# Exercise: choosing from crystals of space group Cm that contain nitrogen by band gap

The target was a band gap of 0.974 eV, with a tolerance of 0.080 eV, and the candidates were 10 crystals of space group Cm that contain nitrogen. Each run used SCAN in VASP 6.6.1 and covered a single candidate. We took the crystal structures as previously relaxed with PBE.

We already had the mean atomic mass for all candidates, as shown in the table.

| candidate | mean atomic mass (u) |
|---|---|
| Sc4Al2InN7 | 31.9 |
| AlIn5P2N4 | 59.9 |
| Ti4SN4O | 29.6 |
| AlIn2BN4 | 40.4 |
| Y2Sc3InN6 | 42.6 |
| In4As2PN | 81.8 |
| Al2In4As3N3 | 65.0 |
| HfMo2N3 | 68.7 |
| SiGeSN2 | 32.2 |
| AlIn5AsPN4 | 63.6 |

The choice was guided by earlier results for crystals of space group Cm that contain nitrogen: among them, a higher mean atomic mass mostly came with a smaller band gap.

The first candidate was AlIn5P2N4, whose band gap came out as 0.000 eV.

The last value fell short of the target, so Y2Sc3InN6, with its lower mean atomic mass of 42.6 u, was calculated next, giving 1.020 eV.

With 1.020 eV, Y2Sc3InN6 met the target of 0.974 eV, after two runs.